## Selecting one of the crystals that contain boron by minimum direct gap

Which of 12 crystals that contain boron has a minimum direct gap of 1.70 eV, within 0.10 eV? I calculated the minimum direct gap with HSE03 in VASP, one candidate at a time. For the structures I relied on a prior relaxation with PBEsol. The mean atomic mass of each candidate is already known and is listed below.

| candidate | mean atomic mass (u) |
|---|---|
| Al3BAs4 (Amm2) | 49 |
| Al2InBN4 (P3m1) | 29 |
| B2AsN (P-4m2) | 28 |
| Mg2VBO6 (R3) | 21 |
| B2Te5 (I4/m) | 94 |
| B2PN (Pmc2_1) | 17 |
| AlGaBAs3 (P3m1) | 55 |
| GaBN2 (R3m) | 27 |
| GaB2PN2 (I-4m2) | 25 |
| InBN2 (P3m1) | 38 |
| ScBN2 (R3m) | 21 |
| Ga2BAs3 (P3m1) | 63 |

I relied on a trend seen in earlier results for crystals that contain boron: where the mean atomic mass is higher, the minimum direct gap mostly falls.

1. My first calculation was for Al3BAs4. The result is 0.99 eV.
2. The result lies below the target, so the next candidate was InBN2, with a lower mean atomic mass of 38 u. Its result is 1.67 eV.

So this is the crystal that the search was meant to find, reached after two runs.